Search among crystals of space group P-4m2 that contain palladium for a given elastic constant C13

A crystal with an elastic constant C13 of 125 GPa (tolerance 2 GPa) is sought among 10 crystals of space group P-4m2 that contain palladium. Each candidate is calculated in turn, using MACE-MPA-0 in MACE. From earlier calculations, the formation energy is available for every candidate. These values are tabulated below.

| candidate | formation energy (eV/atom) |
|---|---|
| FeCo2Ni4Pd | 0.00 |
| Co3Pd3PtW | 0.01 |
| Mg2Co3Pd3C2 | −0.06 |
| Fe3Co2Pd7 | −0.05 |
| Mn2Ni3Pd3 | −0.14 |
| Mg3Cu8Pd | −0.17 |
| Ti2MnAl2FePd2 | −0.51 |
| NiPd2RuGe2 | −0.34 |
| NiPd2PtGe2 | −0.46 |
| Mn2Co3Pd3 | −0.04 |

The selection was guided by earlier results for crystals of space group P-4m2 that contain palladium, according to which those with a higher formation energy mostly have a higher elastic constant C13.

1. Starting with NiPd2RuGe2, an elastic constant C13 of 122 GPa is obtained.
2. This is too low, so a crystal with a higher formation energy is taken next: Mn2Ni3Pd3, with −0.14 eV/atom. It gives 125 GPa.

This result meets the target of 125 GPa, so the crystal sought has been found, after two runs.